Matching a required net spin moment per atom within films that contain cobalt

The net spin moment per atom of 11 films that contain cobalt is calculated one candidate at a time, with PBEsol in the unnamed plane-wave code, until one reaches 0.32 μB within 0.05 μB. Earlier calculations give the density of states near the Fermi level for each candidate, as follows.

```
candidate         crystal structure                    film  DOS within 0.2 eV of the Fermi level (states/eV per atom)
VCo6Ge6(10-11)               P6/mmm                  11.2 Å                                                      0.798
AlCo2(11-20)                  P-3m1                   4.0 Å                                                      1.334
MnGaCo2(110)                Heusler                   8.0 Å                                                      1.000
VCo2Sn(110)                 Heusler                   8.4 Å                                                      0.865
Th2Co3NiAs4(100)                  –  8 Å, Ni at the surface                                                      0.673
FeCo2Ni4(11-20)                R-3m                   3.7 Å                                                      1.377
TaCo2Cu(11-20)                 P3m1                   8.0 Å                                                      1.166
Fe3CoNi3(100)                  Imm2                   3.7 Å                                                      1.229
ThCo2Si2(100)                I4/mmm                   6.0 Å                                                      0.864
TiCoGe(10-10)                 P-62m                   5.3 Å                                                      1.112
MnCo2Si(110)                Heusler                   7.9 Å                                                      0.697
```

Within films that contain cobalt, earlier results show density of states near the Fermi level and net spin moment per atom mostly rising together, a higher density of states near the Fermi level with a larger net spin moment per atom. This guides the search.

Starting with Fe3CoNi3(100) gives a net spin moment per atom of 1.74 μB.

Too high. Next is a crystal with a lower density of states near the Fermi level: Th2Co3NiAs4(100), at 0.673 states/eV per atom. It gives 0.03 μB.

Following a linear estimate, the target should lie at a density of states near the Fermi level of about 0.767 states/eV per atom. No remaining crystal is closer to this than VCo6Ge6(10-11), at 0.798 states/eV per atom. Its result is 0.08 μB.

The result lies below the target, so VCo2Sn(110) is tried next, as its density of states near the Fermi level is higher (0.865 states/eV per atom). It gives 0.23 μB.

The value lies below the target, so MnGaCo2(110) is chosen for its higher density of states near the Fermi level, 1.000 states/eV per atom. It yields 1.08 μB.

The search ended without a match. From the results and the search rule, the wanted crystal should have a density of states near the Fermi level between 0.865 states/eV per atom and 1.000 states/eV per atom, but no untried candidate falls in that range. The closest result was that of VCo2Sn(110), at 0.23 μB.